# Finding the biaxial strain in the (100) plane that gives SnO2 (rutile) the wanted mean nearest-neighbour distance

At which biaxial strain in the (100) plane does the mean nearest-neighbour distance of SnO2 (rutile) reach 2.0516 Å, within 0.0010 Å? To answer this, we ran PBEsol calculations in VASP. We only have calculations at -3.6, -2.4, -1.2 and 0 %, so those are the settings to choose from.

A first calculation at 0 % comes out at 2.0673 Å.
So far the result is too high. We know that stretching a crystal usually moves its atoms apart, so the search moves to -1.2 %. That run gives 2.0619 Å.
A straight line through the last two runs reaches the target at about -3.5 %. The nearest available setting is -3.6 %, which gives 2.0429 Å.
From the last two runs, a linear estimate gives roughly -2.5 %. The next run is at -2.4 %, the nearest available, and gives 2.0521 Å.
This is close enough to the target of 2.0516 Å, and the search ends after four runs.